For Mn3Ni2PtSb3 (P3m1), the biaxial strain in the (0001) plane is sought at which the volume per atom comes to 18.186 Å³ within 0.020 Å³. The runs use SevenNet-0 in SevenNet. Calculations are available only at the following settings: -3, -2, -1 and 0 %.

A first run is made at 0 %. It gives 18.325 Å³. It is known that stretching a crystal usually gives it more volume. As the value is too high, the search moves to -2 % and obtains 18.051 Å³. A linear estimate from the last two runs points to about -1.0 %. The closest setting available is -1 %, which gives 18.193 Å³. This is within the tolerance, which ends the search after three runs.